## Minimum direct gap of TiGeO4 (Cmmm) as a function of pressure

The question is which pressure gives TiGeO4 (Cmmm) a minimum direct gap of 3.018 eV, allowing 0.007 eV. It is settled by G0W0@PBEsol calculations in VASP 6.6.1. The geometries used here come from an earlier relaxation with PBEsol. Calculations are available only at the following settings: 0, 2.5, 5 and 7.5 GPa.

A first calculation at 0 GPa returns 2.956 eV. Too low a value at the very first setting, which lies at one end of the range, leaves settings on one side only. Of these, 2.5 GPa is tried next and gives 2.996 eV.

On a straight line through the previous two results the target falls at about 3.9 GPa. Running at 5 GPa, the nearest setting, gives 3.033 eV. Between 2.5 GPa and 5 GPa, which are neighbours among the available settings, the result passes through 3.018 eV, yet neither run lands within the tolerance. The search ends with 5 GPa as the closest, at 3.033 eV. Interpolating linearly gives about 4.0 GPa.